We search 13 crystals of space group R3m for a band gap of 0.89 eV, within 0.05 eV, with one PW91 calculation in Quantum ESPRESSO 7.5 per candidate. Structural relaxation was carried out beforehand with PBEsol.

The known mean atomic mass of the candidates is as follows:

```
candidate  mean atomic mass (u)
ZrHfCN                     73.9
Ga7Sb4P3                   76.3
AlInAsP                    61.9
Ga2AsP                     61.3
HfMoCN                     75.1
Sn5Bi3                    152.6
MgCdSeS                    61.9
TiCdP2                     55.6
TiCdSb2                   100.9
AlInP2                     50.9
TiCdAs2                    77.5
ScInN2                     46.9
Bi3Sb5                    154.5
```

For crystals of space group R3m, earlier results indicate that the band gap is mostly smaller where the mean atomic mass is higher. This guides the choice. For the first candidate, AlInP2, the band gap is 1.38 eV. The value exceeds the target, so TiCdAs2, with a higher mean atomic mass of 77.5 u, comes next and gives 0.30 eV. Too low. The next candidate has a lower mean atomic mass: TiCdP2, at 55.6 u, gives 0.31 eV. After three runs, the search (target: 0.89 eV) ended without a match. The results and the guiding rule point to a mean atomic mass between 50.9 u and 55.6 u, yet no remaining candidate lies in that interval. The closest result was 1.38 eV, for AlInP2.